In2SeS (P-6m2): the biaxial strain in the (0001) plane that gives a band gap of 0.40 eV within 0.03 eV is sought. Each run uses r2SCAN+D4 in VASP 6.6.1. Before this step, each structure was relaxed with PBE+D3(BJ). We can compute at 0, +1, +2 and +3 %, and at no setting in between.

At 0 % the result is 0.96 eV. Starting at an end of the range gave a value that was too high. That leaves settings on one side only. The next run uses +2 % and gives 0.59 eV.

Straight-line estimate: +3.0 %. Next run at +3 %, the nearest available, returns 0.41 eV. The target is met within tolerance after three runs. No further runs.

The table gives all runs described here, in chronological order.

\begin{tabular}{lr}
\hline
strain (\%) & band gap (eV) \\
\hline
0 & 0.96 \\
2 & 0.59 \\
3 & 0.41 \\
\hline
\end{tabular}